We're looking among 15 crystals of space group R-3m for one with an elastic constant C44 of 23.33 GPa, give or take 1.00 GPa. Each candidate is calculated with PBE+D3(BJ) in VASP, one after the other.

So before starting, here is the formation energy of each candidate, as found in earlier calculations.

| candidate | formation energy (eV/atom) |
|---|---|
| Sc2Se3 | −1.6737 |
| Bi2S3 | −0.4693 |
| CdCl2 | −1.1846 |
| CdI2 | −0.8605 |
| CdPbI4 | −0.8871 |
| Y2Te2S | −1.5864 |
| La2Se3 | −1.8906 |
| MgAl2Se2S2 | −1.1313 |
| Bi2Se3 | −0.3991 |
| Sb4Te5Se | −0.1581 |
| As3P | 0.0265 |
| CdBr2 | −1.0669 |
| GaS | −0.7171 |
| Sc2Te3 | −1.1793 |
| Y2Se3 | −1.8465 |

Among crystals of space group R-3m, a higher formation energy has mostly gone with a higher elastic constant C44 in earlier results, so we can use the formation energy as a guide.

We start with Bi2Se3, and its elastic constant C44 comes out at 28.67 GPa. The value is above the target, so we move to GaS, with its lower formation energy of −0.7171 eV/atom. It gives 10.81 GPa. Fitting a straight line through the last two results gives a formation energy near −0.4942 eV/atom. We pick Bi2S3, at −0.4693 eV/atom, the nearest one left, and get 24.00 GPa. Since the result is within the tolerance of the target value, this is the crystal we wanted.